### Volume per atom of Na2HgSnTe2S2 (Fmm2) as a function of strain along [001] under uniaxial stress

The task is to locate the strain along [001] under uniaxial stress for which the volume per atom of Na2HgSnTe2S2 (Fmm2) equals 32.477 Å³, with a tolerance of 0.007 Å³. All runs use r2SCAN in VASP 6.6.1. Because the runs were restricted to 0, +0.5, +1 and +1.5 %, intermediate settings are not considered here.

Starting at 0 %, the calculation returns 32.394 Å³. Given that stretching a crystal usually gives it more volume, and that the present value is too low, the setting +0.5 % follows. Its result is 32.438 Å³. A straight line through the last two runs reaches the target at about +0.94 %. The nearest available setting is +1 %, which gives 32.476 Å³. Since the target of 32.477 Å³ is met within the tolerance, the search stops here.